Among 11 crystals of three elements, the workflow seeks one with a heat capacity at 300 K within 0.1 J/(K·mol of atoms) of 19.2 J/(K·mol of atoms), calculating the heat capacity at 300 K with PBEsol in VASP for one candidate at a time. Each candidate is listed with its known mean atomic mass:

```
candidate,mean atomic mass (u)
AlIn3P4 (P-43m),62
Li2InAg (F-43m),59
CaMoO4 (I4_1/amd),33
GaAl3As4 (P-43m),56
Ga3As2N (I-4m2),62
In2AsP (I-42d),84
LaNi2Si2 (I4/mmm),62
AlIn2Sb3 (I-4m2),104
ZnSiAs2 (I-42d),61
Ga3P2N (I-4m2),48
CaAuAs (half-Heusler),104
```

Among crystals of three elements, earlier results show that a higher mean atomic mass mostly goes with a higher heat capacity at 300 K. This guides the choice of candidates.

The first candidate is LaNi2Si2, with a heat capacity at 300 K of 23.6 J/(K·mol of atoms).

Next, with a lower mean atomic mass: CaMoO4 (33 u), giving 19.2 J/(K·mol of atoms).

This is the crystal being looked for. The search ends after two runs.